Which of 11 crystals of space group Im-3m has a formation energy of -0.546 eV/atom, to within 0.090 eV/atom? To answer this, the formation energy is calculated with r2SCAN in the unnamed plane-wave code for one candidate at a time.

Earlier calculations provide the mean nearest-neighbour distance for every candidate, as given in the following table.

```
candidate    mean nearest-neighbour distance (Å)
HfV3Co4                                    2.568
Li3W4O12                                   2.042
Ta3Mo5                                     2.771
Ti3Mo5                                     2.726
Mn3AlIr4                                   2.615
Ta3W5                                      2.779
Hf4Co7Ge6                                  2.489
NbAu7                                      2.841
Mn3AlCo4                                   2.455
LaLu3Al4O12                                1.994
AlNi4Ge3                                   2.515
```

Previous results for crystals of space group Im-3m indicate that the formation energy is mostly higher where the mean nearest-neighbour distance is larger. This relation informs the selection. The first candidate is Ta3Mo5, for which the formation energy comes out as -0.165 eV/atom. This result is too high, so a crystal with a smaller mean nearest-neighbour distance is taken next: Ti3Mo5, with a mean nearest-neighbour distance of 2.726 Å. It gives -0.067 eV/atom. For Ti3Mo5, the value departs from the target rather than approaching it. This shows that the mean nearest-neighbour distance is not all that matters, and further candidates are considered. Since the value exceeds the target, the next candidate should have a smaller mean nearest-neighbour distance. The choice falls on HfV3Co4 (2.568 Å), which gives -0.168 eV/atom. Being too high, this value points to a crystal with a smaller mean nearest-neighbour distance. Hf4Co7Ge6, with 2.489 Å, is calculated next and gives -0.512 eV/atom. This identifies the crystal sought, and the search concludes after four runs.